The target is a density of 4.2 g/cm³ ± 0.1 g/cm³ for CsO (Immm). The share of Cs replaced by Rb is varied and each setting is evaluated with PBEsol in VASP. Calculations are available only at the following settings: 0, 25, 50, 75 and 100 %.

An initial run at 25 % gives 4.6 g/cm³. This is above the target. A second run at 50 % establishes the direction and gives 4.4 g/cm³.

A linear fit to the two most recent results places the target near 75 %. At 75 %, the nearest setting available, the result is 4.2 g/cm³. This lies within the tolerance, and the search ends.

All runs described above are listed below in the order performed.

<table>
<tr><th>share replaced (%)</th><th>density (g/cm³)</th></tr>
<tr><td>25</td><td>4.6</td></tr>
<tr><td>50</td><td>4.4</td></tr>
<tr><td>75</td><td>4.2</td></tr>
</table>